## SiGe (zinc blende): finding the biaxial strain in the (001) plane that gives the wanted volume per atom

We want the biaxial strain in the (001) plane that brings the volume per atom of SiGe (zinc blende) to 22.32 Å³, give or take 0.03 Å³. Calculations with PBE, run in GPAW, are used to find it. We can run at -0.75, 0, +0.75 and +1.5 % and at no other settings.

At +1.5 % the calculation returns 22.52 Å³.

Because stretching a crystal usually gives it more volume, and the current value is too high, 0 % is the setting to try next. It gives 22.10 Å³.

The last two runs, joined by a straight line, point to roughly +0.79 %. Running at +0.75 %, the nearest available, gives 22.31 Å³.

That is within the tolerance of the target, so the search stops here after three runs.